## Finding a crystal with a given substitution energy among gold-doped crystals

Goal: one of 14 gold-doped crystals with a substitution energy of 1.6 eV, within 0.2 eV. Candidates are calculated singly with PBEsol in the unnamed code.

Earlier calculations provide the distance to the site's neighbours for all candidates, as follows.

```
candidate	crystal structure	defect	mean distance to neighbours (Å)
MgIn4HgS8	F-43m	Au-doped, cell of 56 atoms	2.447
CuAg5Sn2	Pm	Au-doped, cell of 32 atoms	2.917
Zn3CdHg4Te8	R3m	Au-doped, cell of 48 atoms	2.684
Zn2Sn2SbAs3	C2	Au-doped, cell of 32 atoms	2.537
MgZn6Te2Se5	R3m	Au-doped, cell of 42 atoms	2.654
CaNi4O8	R-3m	Au-doped, cell of 26 atoms	1.995
LaGa2PtIr	Cmme	Au-doped, cell of 30 atoms	2.585
MnFeNi5Pt	Immm	Au-doped, cell of 32 atoms	2.550
Ni4W	I4/m	Au-doped, cell of 30 atoms	2.599
TiPtSi2	Pm	Au-doped, cell of 32 atoms	2.727
Mg2CdSeS2	Cmc2_1	Au-doped, cell of 36 atoms	2.517
Ag	fcc	Au-doped, cell of 27 atoms	2.872
TaIrSi	Pnma	Au-doped, cell of 24 atoms	2.483
CuSn	NiAs type	Au-doped, cell of 32 atoms	2.735
```

The choice follows what earlier results show for gold-doped crystals, namely that the substitution energy tends to fall as the distance to the site's neighbours rises. The search begins with Au-doped MnFeNi5Pt. Its substitution energy is 0.9 eV. That is too low, so I take a crystal with a smaller distance to the site's neighbours next: Au-doped MgIn4HgS8, whose distance to the site's neighbours is 2.447 Å. It gives 1.3 eV. Since this falls short, the next candidate should have a smaller distance to the site's neighbours. I choose Au-doped CaNi4O8, at 1.995 Å, and get 3.8 eV. I did not find a suitable crystal. Based on the results and the guiding rule, the target of 1.6 eV calls for a distance to the site's neighbours between 1.995 Å and 2.447 Å, and the candidates not yet computed all lie outside that range. Over three runs, the closest result was for Au-doped MgIn4HgS8, with 1.3 eV.